Target: band gap of 3.355 eV for NbVO5 (Cm), within 0.010 eV. Setting to vary: biaxial strain in the (001) plane. Calculations with HSE06+D3(BJ)-ATM in the unnamed code. Note on geometry. Relaxed earlier with r2SCAN, a different method. We can compute at -3.6, -2.4, -1.2 and 0 % and at no other settings.

Initial setting -2.4 %. Got 3.409 eV. Too high. Probe at -3.6 % to find the direction. It gives 3.457 eV. By a straight line through the last two points, the target lies at about -1.1 %. The run at -1.2 %, the closest setting available, gives 3.350 eV. The result is within the tolerance. The search is finished after three runs.